**Finding the shear strain between [010] and [001] at which HfTi7N4 (Imm2) reaches a chosen mean nearest-neighbour distance**

Using tblite with GFN1-xTB, several runs were made to find the shear strain between [010] and [001] at which HfTi7N4 (Imm2) has a mean nearest-neighbour distance of 2.039 Å, allowing a difference of 0.001 Å. Calculations can only be carried out at the following settings: 0, +0.75, +1.5 and +2.25 %.

The first run, at +1.5 %, gives 2.037 Å. The result lies below the target, but with only one run it is not clear which way to move. A second run at 0 % gives 2.023 Å. This moved away from the target, so the next run goes in the other direction, to +2.25 %. This gives 2.040 Å. This result is close enough to the target of 2.039 Å, and the search stops after three runs. Interpolation between the runs gives about +2.000 % as the setting for exactly 2.039 Å.